## Films that contain platinum with a chosen surface energy

We search 15 films that contain platinum for a surface energy of 2.4 J/m², within 0.1 J/m². The calculations use EAM in LAMMPS. One candidate is done at a time. We start from known values. Earlier calculations give the following mean nearest-neighbour distance for the candidates:

| candidate | crystal structure | film | mean nearest-neighbour distance (Å) |
|---|---|---|---|
| Zr2CuPt(110) | P4/mmm | 9.4 Å | 2.7995 |
| FeCoPt(100) | Imm2 | 6.6 Å | 2.5143 |
| Cu3AgPt(11-20) | R3m | 6.8 Å | 2.5416 |
| Co3Ni2Pt(001) | I4_1/amd | 15.8 Å | 2.5080 |
| CuPt(10-10) | R-3m | 4.7 Å | 2.5114 |
| TiAl2CoPt2(010) | Amm2 | 5.8 Å | 2.6517 |
| Fe2PdPt(110) | Pmmm | 4.3 Å | 2.5213 |
| FeCo2Pt(010) | C2/m | 6.4 Å | 2.4861 |
| Ni2PdPt(110) | Pmmm | 8.7 Å | 2.5418 |
| PdPt3Mo2(110) | Pmm2 | 4.5 Å | 2.6582 |
| Fe2NiPt(110) | Pmmm | 6.4 Å | 2.4935 |
| CuAu2Pt3(100) | C2/m | 8.5 Å | 2.6378 |
| Cu4Ag3Pt(11-20) | R3m | 4.1 Å | 2.5756 |
| Cu3Pt2(10-11) | R-3m | 9.2 Å | 2.5343 |
| Fe3Pd2Pt(110) | P4/mmm | 7.7 Å | 2.5846 |

Among films that contain platinum, earlier results link the two properties. When the mean nearest-neighbour distance is larger, the surface energy is mostly lower. The choice follows this. Cu3AgPt(11-20) is calculated first. It gives 1.7 J/m². The value falls short. The choice moves to a smaller mean nearest-neighbour distance: FeCo2Pt(010), at 2.4861 Å. It gives 2.6 J/m². Draw a straight line through the last two results. The target falls at a mean nearest-neighbour distance of roughly 2.4984 Å. Next: Fe2NiPt(110), with 2.4935 Å. It gives 2.1 J/m². The search ends without a match. The results so far and the search rule place the wanted mean nearest-neighbour distance between 2.4861 Å and 2.4935 Å. No untried candidate has a mean nearest-neighbour distance in that range. The closest result was that of FeCo2Pt(010), at 2.6 J/m².